Our question: which of 10 tellurium vacancies has a defect formation energy of 2.21 eV, within 0.04 eV? We calculate the defect formation energy for one candidate at a time, with r2SCAN in GPAW. The table below lists the outward shift of the neighbours for each candidate. These values come from earlier calculations.

```
candidate    crystal structure                                             defect  mean outward shift of neighbours (Å)
Li2Cu2TeSe                P4mm                       Te vacancy, cell of 23 atoms                                −0.125
K2Te              antifluorite                       Te vacancy, cell of 23 atoms                                 0.027
Ge4SnTe3Se2                 Cm         Te vacancy (site 1 of 3), cell of 29 atoms                                −0.295
GeTe                       R3m                       Te vacancy, cell of 31 atoms                                −0.255
GeSb2Te2Se2                  –  Te vacancy (3-fold site), sheet, cell of 27 atoms                                −0.166
Ga7Te10                    R32         Te vacancy (site 1 of 5), cell of 33 atoms                                −0.373
KInTe2                  I4/mcm                       Te vacancy, cell of 31 atoms                                −0.275
Ga2Te5                    I4/m         Te vacancy (3-fold site), cell of 27 atoms                                −0.332
WTeSe                        –                Te vacancy, sheet, cell of 35 atoms                                −0.102
Nb3Te4                  P6_3/m         Te vacancy (6-fold site), cell of 27 atoms                                 0.024
```

Among tellurium vacancies, a larger outward shift of the neighbours mostly goes with a lower defect formation energy. This guides our choice.

Our first calculation is for the Te vacancy in GeSb2Te2Se2. It gives 1.34 eV. Since the value is too low, a crystal with a smaller outward shift of the neighbours is chosen next. This is the Te vacancy in Ga2Te5, with −0.332 Å, and it gives 2.24 eV. That is our crystal. In total we made two runs.